We look for the biaxial strain in the (0001) plane that brings the band gap of GaAlN2 (P3m1) to 4.026 eV, within 0.010 eV, using HSE06@PBE calculations in GPAW. The geometries come from a prior relaxation with PBE. Runs are possible only at the following settings: -1.5, -0.75, 0, +0.75 and +1.5 %.

A first run at +0.75 % yields 3.906 eV. This is too low, and one run does not show which way to go. A second run at +1.5 % gives 3.791 eV. A linear estimate from the last two runs gives about -0.03 %. The next run uses the nearest setting, 0 %, and gives 3.970 eV. A straight line through the last two runs reaches the target at about -0.47 %. The nearest available setting is -0.75 %, which gives 4.028 eV. The target 4.026 eV is met within the tolerance, and the search ends.